How the biaxial strain in the (10-10) plane controls the in-plane stress of Ti (hcp)

We want to know the biaxial strain in the (10-10) plane for which the in-plane stress of Ti (hcp) comes to 2.736 GPa within 0.600 GPa. Calculations with HISS, carried out in the unnamed plane-wave code, will tell us. Only -2.4, -1.2, +1.2 and +2.4 % are available as settings for the runs, and any answer must be chosen from among them.

We begin with a run at -1.2 %, which gives -2.845 GPa.

Since the value is too low and more stretching needs more tensile stress, there is no need to test settings on the other side. The next run, at +2.4 %, produces 6.142 GPa.

The linear estimate based on the last two runs is about +1.0 %. Since +1.2 % is the nearest setting we have, we run there and find 2.985 GPa.

This lies within the tolerance of the target, so the search ends here.